Among 11 crystals that contain nitrogen, which one has a density equal to 3.5 g/cm³, to within 0.2 g/cm³? We answer this by calculating the density of candidates in turn, using MACE-MPA-0 in MACE 0.3.16. Each candidate's mean atomic mass is available in advance, and the values are set out below.

```json
[
  {"candidate": "CrMoN2 (Pmm2)", "mean atomic mass (u)": 43.99},
  {"candidate": "Ga3AlN4 (Cm)", "mean atomic mass (u)": 36.52},
  {"candidate": "NaNO3 (R-3c)", "mean atomic mass (u)": 17.00},
  {"candidate": "ScV3NiN5 (Amm2)", "mean atomic mass (u)": 32.65},
  {"candidate": "ScGa2In3N6 (C2/m)", "mean atomic mass (u)": 51.08},
  {"candidate": "Al4Sb3N (P-43m)", "mean atomic mass (u)": 60.90},
  {"candidate": "ZrZn4As2N2 (P4/mmm)", "mean atomic mass (u)": 58.96},
  {"candidate": "ZrTi2TaN4 (P4mm)", "mean atomic mass (u)": 52.99},
  {"candidate": "VWCN (Pmm2)", "mean atomic mass (u)": 65.20},
  {"candidate": "Li6I3N (P-3m1)", "mean atomic mass (u)": 43.63},
  {"candidate": "CaLiN (Pnma)", "mean atomic mass (u)": 20.34}
]
```

In earlier results for crystals that contain nitrogen, those with a higher mean atomic mass have mostly had a higher density, so we choose candidates with this in mind. We begin with CaLiN, and its density is found to be 2.4 g/cm³. The result is below the target. The next candidate should have a higher mean atomic mass, and ScV3NiN5, at 32.65 u, gives 3.6 g/cm³. With this result we have found the crystal sought, and the search ends.